### Setting the biaxial strain in the (010) plane to obtain a given density for TiSiO4 (Cmmm)

To find where the density of TiSiO4 (Cmmm) equals 4.228 g/cm³ within 0.007 g/cm³, we vary the biaxial strain in the (010) plane and calculate each setting with rigid-ion Morse in LAMMPS 22 Jul 2025. We compute this quantity only at -2.25, -1.5, -0.75 and 0 %.

Starting at 0 %, we obtain a value of 4.134 g/cm³. So far the value is too low. The known trend that stretching a crystal usually lowers its density points toward -1.5 %, and the run there produces 4.227 g/cm³. With this value inside the tolerance around the target of 4.228 g/cm³, the search concludes.